Among 9 crystals that contain germanium, a crystal with a band gap of 0.34 eV is sought, with a tolerance of 0.08 eV. Each candidate is calculated in turn, using LDA in SIESTA. The geometries used here come from an earlier relaxation with PBE. The candidates and their known mean atomic masses are listed below.

```
candidate,structure,mean atomic mass (u)
ZrGe3Sn2O9,P-3m1,46
ZnGeO3,R-3,37
Pd2Ru2Si3Ge,Pm,71
CoIrSiGe,P2_1,88
W4Si7Ge,Pm,84
Pd6SiGe2,P3,90
SiGe,Cm,50
Si4Ge3Pb3,Cm,95
Ge2SnO6,C222,40
```

Earlier results for crystals that contain germanium show that those with a higher mean atomic mass mostly have a smaller band gap. This guides the choice of candidates.

1. ZrGe3Sn2O9 is calculated first. The result is 1.84 eV.
2. The result is above the target. The next candidate, W4Si7Ge, has a higher mean atomic mass of 84 u and gives 0.00 eV.
3. A straight line through the last two points indicates a mean atomic mass of about 77 u, and Pd2Ru2Si3Ge, whose mean atomic mass of 71 u is the nearest among the rest, returns 0.00 eV.
4. A result that is too low calls for a lower mean atomic mass. The candidate SiGe has 50 u. It yields 0.50 eV.

The four runs did not yield a crystal that meets the target of 0.34 eV. On the basis of the results and the search rule, such a crystal would have a mean atomic mass between 50 u and 71 u. There is no remaining candidate in that range. The closest value obtained was 0.50 eV, for SiGe.